The question here is at which strain along [001] under uniaxial stress the minimum direct gap of BaCaTi2O6 (P4/mmm) reaches 1.963 eV, to within 0.006 eV. We answer it with PBEsol calculations in the unnamed plane-wave code. The runs are restricted to -2, -1, 0, +1 and +2 %. No other settings can be used.

We start at 0 %, which gives 1.917 eV.

That falls short of the target. To find out which way to go, we add a run at -2 %, and it gives 1.963 eV. That is within the tolerance, and the search is complete.